Which of 13 crystals of space group P-3m1 that contain oxygen has a density of 7.28 g/cm³, within 0.20 g/cm³? We calculate the density for one candidate at a time, using PBE+D3(BJ) in VASP.

Below is the known mean atomic mass for each candidate.

```
candidate  mean atomic mass (u)
LiTi3O6                      25
TiAl2PbO6                    41
Hf3SnO8                      65
Bi3Te2O                     150
ZnAl2SiO6                    24
Cd2Au2O5                     78
HfGa2CdO6                    53
MgAl2SnO6                    29
MgAl2SiO6                    20
CaLi2SnO4                    30
Zn2Au2O5                     67
Al2HgSiO6                    38
CaLi2ZrO4                    26
```

I used a trend from earlier results for crystals of space group P-3m1 that contain oxygen. In these, a higher mean atomic mass mostly comes with a higher density.

1. Our first candidate is CaLi2ZrO4, with a calculated density of 3.35 g/cm³.
2. Since the result is too low, we look for a higher mean atomic mass. Cd2Au2O5 has 78 u. Its result is 9.88 g/cm³.
3. The last two results give a linear estimate of about 57 u for the mean atomic mass. Among those left, HfGa2CdO6 is nearest, at 53 u. It gives 7.32 g/cm³.

The value is close enough to 7.28 g/cm³. This crystal is the answer.